We looked for the biaxial strain in the (001) plane that brings the mean nearest-neighbour distance of Si8Ge7C (F-43m) to 2.256 Å, with a tolerance of 0.002 Å, using PET-MAD-S 1.6 in UPET. Our choice was restricted to the settings we could actually run, which were -1, 0, +1 and +2 %.

At 0 %, the result is 2.253 Å. Since stretching a crystal usually moves its atoms apart and our value was too low, it made sense to try +2 % next. That run gave 2.269 Å. The target lies between the results at 0 % and +2 %, so we tried +1 %, which lies between them. It gives 2.261 Å. We could not find a setting that hits 2.256 Å within the tolerance. It sits between the results of the neighbouring settings 0 % and +1 %. Of these, 0 % comes closest with 2.253 Å. Drawing a straight line between them suggests the target would be reached at about +0.4 %.